**Matching the volume per atom of AlGa5As3P3 (Cm) to a target by changing the strain along [100] under uniaxial stress**

We search for the strain along [100] under uniaxial stress that brings the volume per atom of AlGa5As3P3 (Cm) to 21.23 Å³ ± 0.02 Å³. All runs use PBEsol in the unnamed plane-wave code. The available settings are -2, -1, 0, +1 and +2 %. No other settings can be run.

The first run, at 0 %, gives 21.39 Å³. The last result is too high, and stretching a crystal usually gives it more volume. The next setting is -1 %. It yields 21.31 Å³. A linear estimate from the last two runs puts the target near -2.0 %. We run at -2 %, the closest setting, and get 21.23 Å³. This is within the tolerance, so the search ends.